Task: find the biaxial strain in the (100) plane at which Mg2SiSnAs4 (I-4) has a minimum direct gap of 0.864 eV, within 0.010 eV. The runs use PBEsol in FLEUR. The geometries used here were relaxed with another method, HSE06. The available settings are -2, -1, 0, +1 and +2 %, and no others.

Start at −1 %. The result is 1.079 eV. The result is too high. To find which way to go, the next run is at +1 %. It gives 0.984 eV. This moved toward the target, but not far enough. The next run is at +2 %. It gives 0.861 eV. This meets the target. At +2 % the value is 0.861 eV.